Question for this entry: at which biaxial strain in its plane does the ionisation energy of PtSnS4 (single layer) come to 6.21 eV (within 0.01 eV)? I answer it with PBE runs in GPAW. Runs are possible at 0, +0.5, +1 and +2 % and at no other setting.

First setting tried: +0.5 %. Result: 6.18 eV. Too low. With a single point I cannot tell the direction, so I tried +2 % as well and got 6.26 eV. A straight line through the last two runs reaches the target at about +1.06 %. The nearest setting available is +1 %, which gives 6.21 eV. Close enough to 6.21 eV. Search done.